The question is which of 9 crystals that contain lanthanum reaches a shear modulus of 43.7 GPa to within 2.0 GPa. Candidates are calculated one after another with MACE-MPA-0 in MACE.

The mean nearest-neighbour distance of each candidate is known from earlier calculations and is listed below.

```
candidate   structure  mean nearest-neighbour distance (Å)
La2CoNiTe6        R-3                                2.789
LaC6         P6_3/mmc                                1.630
Ba2LaRuO6         R-3                                2.190
LaB5P            P4mm                                1.879
LaAsO4       I4_1/amd                                1.850
LaCeCu2Sn2      P-3m1                                2.871
La4Hf3O12         R-3                                2.145
Ba2La2CuO6     I4/mmm                                2.249
AcLa7           Fm-3m                                3.770
```

The choice is guided by earlier results for crystals that contain lanthanum: in most of them, a larger mean nearest-neighbour distance is accompanied by a lower shear modulus.

LaB5P is calculated first, giving a shear modulus of 68.3 GPa. This is too high, so a crystal with a larger mean nearest-neighbour distance is taken next: La2CoNiTe6, with 2.789 Å. It gives 18.4 GPa. Estimate (straight line through the last two results): mean nearest-neighbour distance about 2.328 Å. Nearest remaining: Ba2La2CuO6 (2.249 Å). Result: 43.2 GPa. This crystal is therefore the one sought, and no further candidates are examined.